Calculations with HSE06+D3(BJ) in the unnamed code are used to find the pressure at which the density of H3SeC4 (P2_1/c) matches 2.500 g/cm³, with a tolerance of 0.030 g/cm³. Runs were possible at 0, 1.5, 3 and 6 GPa only, and the discussion below is confined to these settings.

Beginning at 3 GPa, the first run returns 2.644 g/cm³.

At 0 GPa, the calculation gives 2.258 g/cm³. This setting was selected because the preceding value was too high and because pressure raises the density.

Drawing a straight line through the two most recent results, the target would be met at approximately 1.9 GPa. The calculation is therefore made at 1.5 GPa, the nearest available setting, and gives 2.493 g/cm³.

With this result, the target of 2.500 g/cm³ is met within the tolerance, and the search concludes after three runs.